At which pressure does the change in volume per atom of NaCl (rock salt) come to -5.89 %, within a tolerance of 0.60 %? This is established through calculations with PBEsol using VASP 6.6.1. Calculations can be performed only at the following settings: 2, 4, 6 and 8 GPa.

A first calculation is carried out at 4 GPa and returns -10.85 %. The value falls short of the target, but one run gives no indication of the direction to take. A second run at 6 GPa gives -14.49 %. A linear estimate based on the last two results places the target near 1.3 GPa. The run is therefore made at 2 GPa, the closest available setting, and yields -6.27 %. This value lies within the tolerance, and the search concludes.